Finding the volume per atom that gives C (diamond) the wanted band gap

Calculations with the unnamed plane-wave code at the B3LYP level are employed to determine the volume per atom at which the band gap of C (diamond) equals 6.18 eV within 0.02 eV. Only the settings 5.332, 5.558, 5.672 and 5.695 Å³ are accessible to the calculations, which restricts the comparison to these points.

Starting at 5.332 Å³, one obtains 6.30 eV. A value that is too high at the very end of the range leaves only the settings on one side to be tried, and the search accordingly moved to 5.672 Å³, where the result was 6.11 eV. A straight line through the last two runs reaches the target at about 5.547 Å³, and the nearest available setting, 5.558 Å³, gives 6.18 eV. This value is within the tolerance of the target, so no further runs were needed, and the search was complete after three runs.

The following table gathers all of the runs just described, kept in their original sequence.

```
volume per atom (Å³)  band gap (eV)
5.332                          6.30
5.672                          6.11
5.558                          6.18
```